Among 12 crystals that contain aluminium, we look for one whose density equals 5.075 g/cm³ to within 0.200 g/cm³. The density is calculated with WC in SIESTA, one candidate after another.

The table below lists the mean atomic mass of every candidate, which is known in advance.

<table>
<tr><th>candidate</th><th>mean atomic mass (u)</th></tr>
<tr><td>AlCuC2O6 (R-3)</td><td>21.05</td></tr>
<tr><td>AlAs (rock salt)</td><td>50.95</td></tr>
<tr><td>AlSb6As3P4 (R3m)</td><td>79.01</td></tr>
<tr><td>Sc2AlGaO6 (R3)</td><td>28.26</td></tr>
<tr><td>Al3GaRu2 (C2)</td><td>58.80</td></tr>
<tr><td>AlGaAu2S4 (I-4)</td><td>77.36</td></tr>
<tr><td>AlHO2 (Pmn2_1)</td><td>15.00</td></tr>
<tr><td>AlRu (CsCl type)</td><td>64.03</td></tr>
<tr><td>Al2GaSbP2 (P3m1)</td><td>51.23</td></tr>
<tr><td>AlGaSbAs (Pm)</td><td>73.35</td></tr>
<tr><td>YAlInN3 (P4mm)</td><td>45.45</td></tr>
<tr><td>AlNi2W (Heusler)</td><td>82.05</td></tr>
</table>

Our choice is guided by earlier results for crystals that contain aluminium, in which a higher mean atomic mass mostly went along with a higher density. The search opens with Al2GaSbP2, whose calculated density is 3.630 g/cm³. To raise the result, a candidate with a higher mean atomic mass is selected: AlRu (64.03 u), giving 7.985 g/cm³. The straight line through the two most recent results reaches the target at a mean atomic mass of about 55.48 u. Choosing the nearest remaining crystal, Al3GaRu2 with 58.80 u, we find 7.033 g/cm³. At this point the search can go no further. The rule we have followed, together with what the calculations have shown, puts the mean atomic mass of the wanted crystal somewhere between 51.23 u and 58.80 u, yet none of the remaining candidates lies there. Of everything computed in the three runs, the value for Al2GaSbP2 came closest, at 3.630 g/cm³.